Which share of Ge replaced by Pb gives Ge4TeSe3 (R3m) a density of 5.47 g/cm³, within 0.10 g/cm³? We answer this with PBE calculations in the unnamed plane-wave code. Runs are available at 0, 25, 50, 75 and 100 % and at no other setting, so the answer must be one of these.

At 50 %, our first run yields 6.47 g/cm³. That is too high, and one run does not show which way to go, so we try 75 %. It gives 7.10 g/cm³.

The last two runs, joined by a straight line, put the target at about 10 %. We take 0 % as the nearest setting and find 5.42 g/cm³. That value lies close enough to the target, 5.47 g/cm³, and we stop after three runs.